### Using biaxial strain in the (0001) plane to adjust the band gap of In2S3 (P-3m1)

Our task is to find the biaxial strain in the (0001) plane that brings the band gap of In2S3 (P-3m1) to 0.523 eV, within 0.009 eV. Each trial is a calculation with PBE+D3(BJ), run in PySCF 2.15.1. Not every setting can be computed. The runs are limited to -2, -1, 0, +1 and +2 %.

We start at 0 %. The result is 0.488 eV. Too low. Since one run gives no direction, the next run is at -1 %, and it yields 0.524 eV. That is close enough to 0.523 eV, and we can stop here.